## Finding the strain along [010] under uniaxial stress that gives Pb3TeSe2 (Immm) a chosen density

The density of Pb3TeSe2 (Immm) is to be brought to 7.984 g/cm³, within 0.008 g/cm³, by choosing the strain along [010] under uniaxial stress. PET-OMat-S calculations in UPET are used. The possible settings are -2.4, -1.6, -0.8 and 0 %. Values between them were not calculated.

A first calculation at 0 % yields 7.885 g/cm³. The last result was too low. In general, stretching a crystal usually lowers its density. This led to −1.6 % as the next setting, with a result of 7.989 g/cm³. The value is within the tolerance of the target, so the search stopped. Interpolation between the runs gives exactly 7.984 g/cm³ at about −1.523 %.